# Finding the pressure at which Co2Ir (CdI2 type) reaches a target lattice parameter a

For Co2Ir (CdI2 type), we look for the pressure that brings the lattice parameter a to 2.582 Å, within 0.003 Å. The runs are done with PBEsol in VASP 6.6.1. Runs can only be done at 0, 5, 10 and 20 GPa. Nothing in between is available.

A first run at 0 GPa gives a value of 2.596 Å. The value so far is too high. Since pressure usually shortens the lattice parameters, the next run moves to 5 GPa, which gives 2.582 Å. The target of 2.582 Å is met within the tolerance, and the search finishes after two runs.